Calculations with HSE06 in VASP were used to find the thickness of a film with (100) faces that brings the electron affinity of GaTlSe2 (I4/mcm) to 4.62 eV within 0.02 eV. Atomic positions and cell parameters were taken from earlier relaxations with r2SCAN. The computed settings are restricted to 4, 8, 11.9 and 15.9 Å.

A first run was made at 15.9 Å. It gives 4.97 eV. A value that is too high at the very end of the range leaves only the settings on one side to be tried, and the search accordingly moved to 8 Å, where the result was 4.85 eV. The previous change moved the value toward the target without reaching it. Continuing in the same direction, the run at 4 Å gives 4.62 eV. This meets the target within the tolerance, so the search terminates.